**Screening crystals of three elements for a prescribed mean nearest-neighbour distance**

Among 13 crystals of three elements, we look for one with a mean nearest-neighbour distance of 1.441 Å within 0.030 Å. The mean nearest-neighbour distance is calculated for one candidate at a time with optB88-vdW in CP2K.

The candidates and their known mean atomic masses are listed below.

```
candidate,structure,mean atomic mass (u)
KBrF4,I4/mcm,32
YPtSb,half-Heusler,135
La2I3Cl3,Amm2,96
Ta3AlC,Pm-3m,116
NaHF2,R-3m,15
AlGaBi2,I-42d,129
ZnSiS3,R3m,38
Cd3Cl4F2,I4/mmm,57
In5As4P,Imm2,90
TiNb2N3,P-3m1,46
Al6CuIr,P-6m2,52
ZrHfSe4,P-3m1,98
WSnSe4,Imma,103
```

Earlier results are available for crystals of three elements. They show that the mean nearest-neighbour distance mostly rises with the mean atomic mass, so a higher mean atomic mass points to a larger mean nearest-neighbour distance. This guides the selection.

The first candidate is KBrF4, with a mean nearest-neighbour distance of 2.084 Å. The value lies above the target. The next choice is NaHF2, with a lower mean atomic mass of 15 u. It gives 1.446 Å. With 1.446 Å, NaHF2 meets the target of 1.441 Å. The search took two runs.